**Identification of a crystal with the required mean nearest-neighbour distance among crystals that contain cobalt**

Among 14 crystals that contain cobalt, one with a mean nearest-neighbour distance of 2.47 Å within 0.01 Å is searched for. Each candidate is calculated in turn with MEAM using LAMMPS 22 Jul 2025. The candidates are listed with their known mean atomic mass.

```
candidate,structure,mean atomic mass (u)
MnFeCo2,P2/m,57
Fe2Co2Ni,C2/m,58
Co5Cu,P-3m1,60
Fe5Co3,C2/m,57
Fe2CoNi,P-6m2,57
MnFe5CoNi,P4/mmm,56
Fe2CoNi2,Cm,58
Co2Cu,P-3m1,60
Co3Pd,C2/m,71
Fe2CoNi,P2/m,57
CoPd3,P6_3/mmc,95
CoPd,Pmma,83
CrFe2CoNi8,P4/mmm,58
CoNi,WC type,59
```

In choosing among the candidates, use is made of the observation that, for crystals that contain cobalt, a higher mean atomic mass mostly goes with a larger mean nearest-neighbour distance. The first candidate is CrFe2CoNi8, with a mean nearest-neighbour distance of 2.51 Å. Too high. A lower mean atomic mass is chosen next, that of MnFe5CoNi (56 u), which yields 2.47 Å. This crystal is therefore the one that was sought, and the search ends.